### Screening of crystals that contain cadmium for a chosen minimum direct gap

Here the question is which of 9 crystals that contain cadmium reaches a minimum direct gap of 2.122 eV within 0.080 eV, answered by calculating one candidate at a time with PBEsol in VASP. From earlier calculations, the formation energy is already known for every candidate. These values are collected below.

```
candidate           formation energy (eV/atom)
Cs2CdPbBr6 (Fm-3m)                      -1.393
Cd6Se5S (P3m1)                          -0.564
AlCdSbS4 (I-4)                          -0.514
RbYCdN2 (P222)                          -0.289
Mg3CdO4 (Pm-3m)                         -2.263
Cd7Se2S5 (R3m)                          -0.596
CaMg2ZnCd2O6 (Cm)                       -1.948
Be3CdTe4 (P-43m)                        -0.296
Li2CdGeO4 (C2/m)                        -1.734
```

Earlier results for crystals that contain cadmium show that those with a higher formation energy mostly have a smaller minimum direct gap. This trend guided the choice of candidates.

To begin, RbYCdN2 is taken, giving a minimum direct gap of 0.373 eV. Below target. Next is Li2CdGeO4, chosen for its lower formation energy (-1.734 eV/atom), with the result 2.159 eV. Hence this crystal is the one being looked for, and no further candidates need to be examined.